For ZnS (zinc blende) I look for the share of S replaced by Se that brings the mean nearest-neighbour distance to 2.4218 Å within 0.0100 Å. The runs are Stillinger-Weber calculations done in LAMMPS 22 Jul 2025. Only the settings 0, 25, 50, 75 and 100 % are open to calculation.

The run at 0 % comes first and gives 2.3409 Å. The first run used a setting at one end of the available range, and its result was too low. Only the settings on one side of it are left, so I run 50 % next. It gives 2.3898 Å. The linear estimate through the last two points is 83 %. Taking the nearest available setting, 75 %, I obtain 2.4024 Å. I keep going the same way, to 100 %, since the last step did not go far enough. It yields 2.4548 Å. The target of 2.4218 Å lies between the results for 75 % and 100 %, which are neighbouring settings, but neither result is within the tolerance. The closest is 75 %, with 2.4024 Å. A straight line between the two results reaches the target at about 84 %.